**A search among crystals of space group P-43m that contain phosphorus for a wanted value of longitudinal speed of sound**

The aim was to find, among 8 crystals of space group P-43m that contain phosphorus, a crystal whose longitudinal speed of sound is 4.1 km/s to within 0.1 km/s. Each candidate was calculated separately using MACE-MPA-0+D3(BJ) in MACE. For each candidate, the mean nearest-neighbour distance from earlier calculations is as follows.

```
candidate,mean nearest-neighbour distance (Å)
Al4As3P,2.4032
In4SbP3,2.6091
NaSrIn3P4,2.6391
In4PN3,2.2262
In4As3P,2.6019
NaCaIn3P4,2.6371
In4Sb3P,2.6780
Al4AsP3,2.3718
```

The choice of the next candidate is guided by earlier results for crystals of space group P-43m that contain phosphorus, in which a larger mean nearest-neighbour distance mostly coincided with a lower longitudinal speed of sound.

The first candidate is Al4As3P, with a calculated longitudinal speed of sound of 6.5 km/s.

The value is too high. Moving to a larger mean nearest-neighbour distance, the next candidate was In4Sb3P, with 2.6780 Å, and it gave 3.6 km/s.

Draw a straight line through the last two points. It reaches the target at a mean nearest-neighbour distance of roughly 2.6306 Å. NaCaIn3P4, at 2.6371 Å, is the closest match left. It gives 4.5 km/s.

A linear estimate from the last two results points to a mean nearest-neighbour distance near 2.6553 Å. The closest remaining candidate is NaSrIn3P4, at 2.6391 Å, which gives 4.1 km/s.

This crystal is accordingly the one that was being looked for, and no further candidates need to be examined.